Target: a defect formation energy of 4.21 eV, within 0.08 eV, among 10 tantalum vacancies in crystals that contain silicon. Candidates are computed one by one using PBEsol in the unnamed code. From earlier calculations, the candidates have the following outward shifts of the neighbours:

| candidate | crystal structure | defect | mean outward shift of neighbours (Å) |
|---|---|---|---|
| Ta2SiGe | Pmm2 | Ta vacancy (next to 4 Ge, 2 Si and 6 Ta), cell of 31 atoms | -0.1 |
| TaNb2SiC4 | P3m1 | Ta vacancy, cell of 31 atoms | 0.1 |
| TaWSi4 | Cmmm | Ta vacancy, cell of 35 atoms | -0.1 |
| TaSi2C3 | P3m1 | Ta vacancy (site 1 of 2), cell of 47 atoms | 0.1 |
| Zr2TaCo2Si3 | Cmc2_1 | Ta vacancy, cell of 47 atoms | 0.0 |
| HfTa2Si6 | C222 | Ta vacancy, cell of 35 atoms | -0.1 |
| Ta5Si3 | P6_3/mcm | Ta vacancy (8-fold site), cell of 31 atoms | -0.1 |
| Ta6AlSiC4 | P-6m2 | Ta vacancy (site 3 of 3), cell of 47 atoms | 0.0 |
| TiTaSi4 | F222 | Ta vacancy, cell of 47 atoms | -0.1 |
| TaSi2 | P6_222 | Ta vacancy, cell of 26 atoms | -0.1 |

For tantalum vacancies in crystals that contain silicon, earlier results mostly pair a larger outward shift of the neighbours with a higher defect formation energy, and this guides the search.

Starting with the Ta vacancy in TiTaSi4, the defect formation energy comes out as 3.62 eV. Since the value is too low, we pick the Ta vacancy in Zr2TaCo2Si3 with its larger outward shift of the neighbours (0.0 Å) and obtain 3.46 eV. The result for the Ta vacancy in Zr2TaCo2Si3 went against the expected trend, so factors besides the outward shift of the neighbours matter. The search goes on. Since the value is too low, we pick the Ta vacancy in TaNb2SiC4 with its larger outward shift of the neighbours (0.1 Å) and obtain 4.24 eV. That is within tolerance. This crystal is the one looked for, and the search ends.